The thickness of a film with (001) faces at which AgCl (rock salt) reaches the wanted ionisation energy

In this part we want to find the thickness of a film with (001) faces at which the ionisation energy of AgCl (rock salt) reaches 5.66 eV, within 0.01 eV. To answer this we ran calculations with r2SCAN+rVV10 in VASP 6.6.1. Before these calculations, the crystal structures had been relaxed with r2SCAN. The calculations could be done at 5.4, 10.9, 16.3 and 21.8 Å only.

The first run, at 10.9 Å, gives 5.78 eV. This is too high, and one run cannot tell us which way to go, so we tried 5.4 Å next. It gives 6.02 eV.

The direction was wrong. On the other side, at 16.3 Å, the result is 5.69 eV. The last step went the right way but not far enough, so we went on to 21.8 Å. It gives 5.66 eV. That is within the tolerance, so the search stops here.

The table that follows gives each of these runs in the order they were performed.

| thickness (Å) | ionisation energy (eV) |
|---|---|
| 10.9 | 5.78 |
| 5.4 | 6.02 |
| 16.3 | 5.69 |
| 21.8 | 5.66 |